This page tracks a search among 13 crystals that contain magnesium. The goal is a formation energy of -2.835 eV/atom, give or take 0.100 eV/atom. Candidates are calculated one by one with LDA in GPAW.

The mean nearest-neighbour distance of every candidate is already known from earlier calculations. Here they are.

| candidate | structure | mean nearest-neighbour distance (Å) |
|---|---|---|
| MgZn2CdO4 | Pmm2 | 1.97 |
| MgPbSe2 | P3m1 | 2.63 |
| MgBePb2As4 | I-4 | 2.39 |
| Mg4TeSe3 | P-43m | 2.58 |
| MgZn2Te3 | Imm2 | 2.61 |
| Mg2ZnO3 | P-3m1 | 2.08 |
| Mg2GaAgS4 | I-42m | 2.34 |
| CsKMgSe2 | P-4m2 | 2.93 |
| MgBeO2 | P3m1 | 1.71 |
| Mg5Al3 | C2 | 2.94 |
| Mg6SbAs3 | Cm | 2.65 |
| NaMgP | P6_3mc | 2.61 |
| Ba2Mg4BiAs3 | Cm | 2.81 |

For crystals that contain magnesium, earlier results link mean nearest-neighbour distance and formation energy. A larger mean nearest-neighbour distance usually means a higher formation energy. The choice follows that link.

For NaMgP, the first candidate, we get -0.474 eV/atom. Above target. The next choice is MgBeO2, with a smaller mean nearest-neighbour distance of 1.71 Å. Its result is -2.799 eV/atom. This is the crystal the search was after. It took two runs to find it.